Which of 13 crystals of two elements has a density of 2.80 g/cm³, within 0.60 g/cm³? We calculated the density with PBE in the unnamed code, one candidate at a time.

The known mean atomic mass of every candidate is listed below.

```
candidate,mean atomic mass (u)
Na7Cl8 (Fm-3m),29.6
SrTa3 (Cu3Au type),157.6
MgTl2 (cubic Laves),144.4
SbC (Pnma),66.9
RuS (zinc blende),66.6
SiC2 (P6_3/mmc),17.4
SiC7 (P3_1),14.0
RbH (rock salt),43.2
PdRe (WC type),146.3
Bi3F2 (P-3m1),133.0
HgW (CsCl type),192.2
PbO2 (rutile),79.7
ZnS7 (P2),36.2
```

The choice of candidates followed a trend from earlier results for crystals of two elements. In these, the mean atomic mass and the density mostly rise together.

For SrTa3, the first candidate, the density is 12.06 g/cm³.

The value is too high. The next candidate, RbH, has a lower mean atomic mass of 43.2 u and gives 2.61 g/cm³.

This is the crystal that was sought.